This search looks among 16 crystals of space group Pnma for one with a band gap of 7.9 eV, within 0.2 eV. Candidates are calculated one by one with HSE06@PBE in GPAW. Relaxation of the structures was done earlier, with PBEsol. All candidates have a known mean atomic mass. The table gives these values.

| candidate | mean atomic mass (u) |
|---|---|
| BaCO3 | 39.47 |
| Al2SiO5 | 20.26 |
| SnSO4 | 35.79 |
| CdBiS2Cl | 84.19 |
| MgSO4 | 20.06 |
| ZrGeO3 | 42.37 |
| GeF2 | 36.88 |
| CaF2 | 26.02 |
| MgHfO3 | 50.16 |
| K2S | 36.75 |
| CdSeO3 | 47.88 |
| BaH2 | 46.45 |
| La2S2O | 71.59 |
| BiSbS3 | 85.38 |
| BaZrS3 | 64.95 |
| LiCdPO4 | 30.62 |

Among crystals of space group Pnma, a higher mean atomic mass mostly goes with a smaller band gap. This follows from earlier results and guides the search. For K2S, the first candidate, the calculated band gap is 3.4 eV. Too low. A crystal with a lower mean atomic mass is next. MgSO4 has 20.06 u and gives 7.8 eV. This crystal meets the target. The search took two runs.